## Searching among crystals that contain mercury for a crystal with a chosen effective hole mass

Calculations at the PBE level in VASP 6.6.1 are used here to find, one by one, which of 12 crystals that contain mercury has an effective hole mass of 0.534 mₑ, within 0.070 mₑ. Earlier calculations already provide band gap for all candidates, summarised in this table.

\begin{tabular}{lrr}
\hline
candidate & structure & band gap (eV) \\
\hline
MgHgS2 & P3m1 & 0.8 \\
NaCu2AuHg2I8 & F222 & 0.5 \\
Cd3HgSb4S8Cl4 & Pm & 1.5 \\
Zn2Cd2HgSe3S2 & Cm & 0.4 \\
Ba2ZnHgO4 & P2 & 1.6 \\
CaMg2HgS4 & R3m & 1.3 \\
ZnIn4HgS8 & F-43m & 0.7 \\
MgZn2Hg3S6 & P3m1 & 0.4 \\
Zn5HgS6 & P3m1 & 0.9 \\
Mg2ZnCd2Hg3Te8 & Cm & 0.4 \\
Mg3ZnHg2Se6 & P3m1 & 0.4 \\
MgZnCdHgSe4 & Aem2 & 0.6 \\
\hline
\end{tabular}

The choice of candidates draws on earlier results for crystals that contain mercury, in which those with a larger band gap mostly show a larger effective hole mass. The first candidate is MgZn2Hg3S6, with an effective hole mass of 0.209 mₑ. The value lies below the target. A candidate with a larger band gap is needed. NaCu2AuHg2I8, at 0.5 eV, gives 0.496 mₑ. Here the result is within the tolerance around the target 0.534 mₑ, so this is the crystal sought.